**Finding the right biaxial strain in the (100) plane for a chosen in-plane stress in Sb4Te3S3 (C2/m)**

Calculations with PBE+D3(BJ), run in VASP, are used here to find the biaxial strain in the (100) plane that brings the in-plane stress of Sb4Te3S3 (C2/m) to 0.6 GPa within 0.1 GPa. Runs are possible at -1.5, -0.75, +0.75 and +1.5 %, and at no other settings.

The search opens at +1.5 %, with a result of 1.1 GPa. It is well established that more stretching needs more tensile stress. Given that the current value is too high, +0.75 % is the natural next choice, and it yields 0.6 GPa. That is within the tolerance, so the search ends after two runs.